Matching a given effective electron mass among crystals of space group P2_1

The effective electron mass of 8 crystals of space group P2_1 is calculated one candidate at a time, with PBE in SIESTA, until one comes within 0.1 mₑ of 2.0 mₑ. Before these calculations, the structures had been relaxed with PBEsol. For each candidate, the band gap has been determined in earlier calculations:

| candidate | band gap (eV) |
|---|---|
| HfSiO4 | 2.759 |
| Pt2TeSeS2 | 0.987 |
| LuNbO4 | 2.619 |
| NbInS2O2 | 1.535 |
| ScTaO4 | 3.122 |
| NbAlO4 | 2.507 |
| LiGaS2 | 2.533 |
| Al2GaInSbAs3 | 0.772 |

For crystals of space group P2_1, a larger band gap has in earlier results usually been accompanied by a larger effective electron mass. The next candidate was selected accordingly.

1. The first calculation, for HfSiO4, yields an effective electron mass of 1.2 mₑ.
2. Since the result is too low, ScTaO4 is chosen next for its larger band gap of 3.122 eV. Its calculated value is 2.0 mₑ.

This crystal is therefore the one sought.